### Finding the biaxial strain in the (001) plane that gives Sr2MnS4 (I4/mmm) its target density of states near the Fermi level

We look for the biaxial strain in the (001) plane that gives Sr2MnS4 (I4/mmm) a density of states near the Fermi level of 0.46 states/eV per atom, to within 0.01 states/eV per atom, using PBEsol in GPAW 26.7.0. The setup allows runs at 0, +1.2, +2.4 and +3.6 % and at no other settings.

The run at 0 % gives 0.42 states/eV per atom. The first run uses a setting at the edge of the range and falls short. With settings left on one side only, the search moves to +2.4 %, which yields 0.49 states/eV per atom. From the last two runs a straight line gives roughly +1.4 %. We take +1.2 % as the nearest setting. Result: 0.46 states/eV per atom. With 0.46 states/eV per atom at +1.2 %, the 0.46 states/eV per atom target is met after three runs.